**Mean nearest-neighbour distance of Ba3Al2Sn2 (Immm) as a function of biaxial strain in the (001) plane, and where it meets the target**

The task was to find, by calculation with PET-OMat-S in UPET, the biaxial strain in the (001) plane at which Ba3Al2Sn2 (Immm) has a mean nearest-neighbour distance of 3.1084 Å within 0.0009 Å. I should say that runs are possible at 0, +0.8, +1.6 and +2.4 % and at nothing in between.

I started at 0 %, which gave 3.0962 Å. The value so far is too low. Since stretching a crystal usually moves its atoms apart, the next setting belongs on the side that corrects this, so I tried +0.8 %, which gives 3.1017 Å.

The linear estimate from the two latest runs is about +1.77 %. At +1.6 %, the nearest setting available, the result was 3.1082 Å. That meets the target within the tolerance, so there was no need to go further. In all, the search used three runs.